Among 13 crystals that contain caesium, we look for one whose effective electron mass comes to 0.358 mₑ, with a tolerance of 0.030 mₑ. We compute the effective electron mass candidate by candidate, using PBE in GPAW. We first relax all structures with PBEsol and then carry out the calculations on them. From earlier calculations, I already know the minimum direct gap of every candidate:

| candidate | minimum direct gap (eV) |
|---|---|
| Cs4NiPtH4 (P4/mmm) | 0.52 |
| CsZnPS4 (I-4) | 2.68 |
| Cs2Sn2Br3Cl3 (P4mm) | 0.76 |
| CsLiTaNbO6 (R3m) | 2.77 |
| CsRbInAgF6 (F-43m) | 1.86 |
| CsRbSnF6 (P3m1) | 5.63 |
| Cs2Pb2I3Cl3 (P-4m2) | 1.50 |
| CsNaPb2Br6 (P4/mmm) | 1.52 |
| CsSrF3 (cubic perovskite) | 6.47 |
| Cs2CdSnBr5Cl (Amm2) | 1.58 |
| CsNaPb2Cl6 (P4/mmm) | 1.93 |
| Cs2CdPbCl6 (P4/mmm) | 2.38 |
| Cs6ZnSnS6 (Cm) | 2.01 |

To choose the next candidate, I rely on earlier results for crystals that contain caesium: those with a larger minimum direct gap mostly have a larger effective electron mass.

We begin the search with CsRbInAgF6. Its effective electron mass comes out as 0.443 mₑ.

With the result above the target, we turn to a smaller minimum direct gap. The candidate Cs2Pb2I3Cl3 has a minimum direct gap of 1.50 eV and gives 0.358 mₑ.

The search stops here, after two runs, because this crystal meets the target closely enough.